Among 10 crystals that contain silicon, the one with a minimum direct gap of 5.19 eV, within 0.20 eV, was sought. The minimum direct gap was calculated for one candidate at a time at the PW91 level with Quantum ESPRESSO. The following table gives the known mean atomic mass for each candidate.

```
candidate    structure  mean atomic mass (u)
Si6GeSn          P-42m                 44.98
SiO2          P4_2/mnm                 20.03
MgSiAs2          I-42d                 50.56
SiC                R3m                 20.05
SiO2            P3_221                 20.03
SiO2            rutile                 20.03
Si3N4            I-43d                 20.04
SiO2          fluorite                 20.03
SiC        zinc blende                 20.05
SiO2            C222_1                 20.03
```

Candidates were selected with the help of earlier results for crystals that contain silicon, which show that a higher mean atomic mass mostly coincides with a smaller minimum direct gap.

Initially, Si6GeSn was calculated, and its minimum direct gap was found to be 0.15 eV. This result is too low, so a crystal with a lower mean atomic mass was chosen next: SiO2 (P4_2/mnm), whose mean atomic mass is 20.03 u. It gave 5.13 eV. With this value, the crystal sought was found, and no further candidates were examined.